### Target shear modulus: a search across crystals with the Heusler structure

To find which of 14 crystals with the Heusler structure has a shear modulus of 61.0 GPa within 3.0 GPa, I calculated the candidates one by one with PBE in the unnamed code.

The table below gives the formation energy of every candidate, taken from earlier calculations.

| candidate | formation energy (eV/atom) |
|---|---|
| TiMn2Mo | -0.2168 |
| MnCo2Si | -0.4443 |
| Hf2TiMo | 0.0479 |
| Zn2RhRu | -0.0697 |
| NbNiMo2 | 0.2121 |
| Al2CoPt | -0.7629 |
| CrCo2Si | -0.3095 |
| Al2CoNi | -0.5977 |
| TiCo2Mo | -0.0865 |
| Li2TiAl | 0.0627 |
| TiAlRu2 | -0.7430 |
| TiCo2Sn | -0.3661 |
| TiMnCo2 | -0.2930 |
| Al2FeCo | -0.4632 |

For crystals with the Heusler structure, earlier calculations show that the shear modulus mostly falls as the formation energy rises: a higher formation energy usually comes with a lower shear modulus. This guided my choice. The shear modulus of Al2CoPt, the first candidate, is 77.3 GPa. Because this is too high, I picked Al2CoNi next, with a higher formation energy (-0.5977 eV/atom). The calculation yields 77.3 GPa. The value is above the target. Moving to a higher formation energy, I calculated MnCo2Si, whose formation energy is -0.4443 eV/atom, and found 109.5 GPa. Contrary to expectation, MnCo2Si ends up further from the target, a reminder that the formation energy is not all that counts. I continued from this point. To bring the result down, I turned to Li2TiAl, which has a higher formation energy of 0.0627 eV/atom. Its result is 45.8 GPa. A linear estimate from the last two points gives a formation energy of about -0.0583 eV/atom, so I chose Zn2RhRu, whose formation energy of -0.0697 eV/atom is the nearest among the remaining candidates. This gives 61.2 GPa. This crystal is therefore the one I was looking for.